## Tuning the electron affinity of HfC (zinc blende) through the thickness of a film with (110) faces

For HfC (zinc blende), the goal is an electron affinity of 3.52 eV, with a tolerance of 0.01 eV. The setting to vary is the thickness of a film with (110) faces, and each run is an LDA calculation in Quantum ESPRESSO. Before these calculations, the crystal structures were relaxed with PBE. The available runs cover 3.6, 7.1, 10.7 and 14.3 Å and nothing in between.

The search opens at 10.7 Å, where the result is 3.36 eV. The value is below the target. One point gives no direction, so we try 7.1 Å next and get 3.37 eV.

Since the last step helped but fell short, the next run is at 3.6 Å, further in the same direction. It returns 3.52 eV. This result falls inside the tolerance, and the search stops here.